Goal: a density of states near the Fermi level of 1.21 states/eV per atom for Hf (hcp), within 0.01 states/eV per atom, by varying the share of Hf replaced by Ti. All runs use PBEsol in Quantum ESPRESSO. Runs are possible only at 0, 25, 50, 75 and 100 %.

The search starts at 0 % with a result of 0.88 states/eV per atom.

The first run was made at an end of the range, and its value falls short of the target. This leaves settings on one side only, and 25 %, run next, gives 1.03 states/eV per atom.

The last two runs give a linear estimate of about 55 %, so the next run is at 50 %, the nearest available setting. It gives 1.16 states/eV per atom.

Since the last step fell short, the next run goes on to 75 % and gives 1.19 states/eV per atom.

A straight line through the last two runs reaches the target at about 92 %. The nearest available setting, 100 %, gives 1.21 states/eV per atom.

That is close enough to 1.21 states/eV per atom, and no further runs are made.

The complete list of runs, in chronological order, is as follows.

```json
[
  {"share replaced (%)": 0, "DOS within 0.4 eV of the Fermi level (states/eV per atom)": 0.88},
  {"share replaced (%)": 25, "DOS within 0.4 eV of the Fermi level (states/eV per atom)": 1.03},
  {"share replaced (%)": 50, "DOS within 0.4 eV of the Fermi level (states/eV per atom)": 1.16},
  {"share replaced (%)": 75, "DOS within 0.4 eV of the Fermi level (states/eV per atom)": 1.19},
  {"share replaced (%)": 100, "DOS within 0.4 eV of the Fermi level (states/eV per atom)": 1.21}
]
```